**Using the thickness of a film with (110) faces to reach a target electron affinity for MgO (zinc blende)**

The task: find the thickness of a film with (110) faces at which MgO (zinc blende) has an electron affinity of 2.36 eV, give or take 0.01 eV. Calculations with r2SCAN+rVV10, run in VASP 6.6.1, will answer it. For the geometry, the structures were taken as relaxed earlier with LDA. Keep in mind that runs can only be done at the following settings: 6.4, 8, 9.6 and 11.2 Å.

At 11.2 Å, the first run comes out at 2.25 eV. Because we started at an extreme setting and the result was too low, there is only one direction left to go. Next comes 8 Å, which gives 2.30 eV. That moved toward the target but fell short. The next run is at 6.4 Å, further along, and gives 2.36 eV. That is within the tolerance of the target, so the search is finished.

For reference, here are all the runs from this walkthrough, listed in the order they were carried out.

| thickness (Å) | electron affinity (eV) |
|---|---|
| 11.2 | 2.25 |
| 8 | 2.30 |
| 6.4 | 2.36 |